This section searches 10 crystals with the half-Heusler structure for one with a band gap of 1.497 eV, within 0.050 eV, calculating one candidate at a time with SCAN in GPAW 26.7.0. Structural relaxation preceded the calculations and was done with PBEsol. Known values of mean atomic mass for all candidates:

| candidate | mean atomic mass (u) |
|---|---|
| ZrPtGe | 120 |
| VCoSn | 76 |
| TaCoSn | 120 |
| AlCuAg | 66 |
| TiNiSb | 76 |
| TiPtSn | 121 |
| VPtSi | 91 |
| AlGaAu | 98 |
| VRuSi | 60 |
| NbCoSn | 90 |

In earlier results for crystals with the half-Heusler structure, those with a higher mean atomic mass were mostly the ones with a larger band gap. This is used to pick the next candidate. Starting with VCoSn, the calculation gives 0.997 eV. Since the result is too low, the next candidate has a higher mean atomic mass. VPtSi, with 91 u, gives 0.000 eV. Contrary to the rule of thumb, the result for VPtSi is further from the target. The mean atomic mass alone does not settle the matter, and the search proceeds. Since the result is too low, the next candidate has a higher mean atomic mass. ZrPtGe, with 120 u, gives 1.462 eV. Since the result falls within the tolerance of the target, this crystal is the answer and the search ends.